We search 12 crystals of two elements for a minimum direct gap of 2.700 eV, within 0.200 eV, calculating one candidate at a time with r2SCAN in the unnamed code.

The table lists the formation energy of every candidate, taken from earlier calculations.

| candidate | formation energy (eV/atom) |
|---|---|
| GaP (zinc blende) | -0.5267 |
| SiSn (zinc blende) | 0.1483 |
| Cu2O (Cmcm) | -0.3945 |
| Al2O3 (C2/m) | -3.2905 |
| Mg3N2 (R-3c) | -0.8647 |
| CaF2 (fluorite) | -4.2454 |
| SiO2 (fluorite) | -1.6678 |
| Al2O3 (R-3) | -3.2319 |
| BaS (zinc blende) | -2.1533 |
| FeSi (P2_13) | -0.2738 |
| Si5Ge (Amm2) | 0.0185 |
| SnO2 (P4_2/nmc) | -1.6908 |

Previous work on crystals of two elements shows that their formation energies and minimum direct gaps mostly move in opposite directions, which guides the selection.

1. Starting with SiSn, we obtain a minimum direct gap of 1.009 eV.
2. Since the value falls short of the target, Mg3N2 follows, with a lower formation energy of -0.8647 eV/atom. It yields 1.821 eV.
3. Based on a straight line through the last two values, the target lies at a formation energy of approximately -1.9613 eV/atom. The closest candidate not yet calculated is BaS, at -2.1533 eV/atom, and its result is 3.698 eV.
4. The last two results, joined by a straight line, reach the target at a formation energy of about -1.4682 eV/atom. Next comes SiO2, the closest left at -1.6678 eV/atom, which gives 2.713 eV.

This crystal is therefore the one sought, and the search ends after four runs.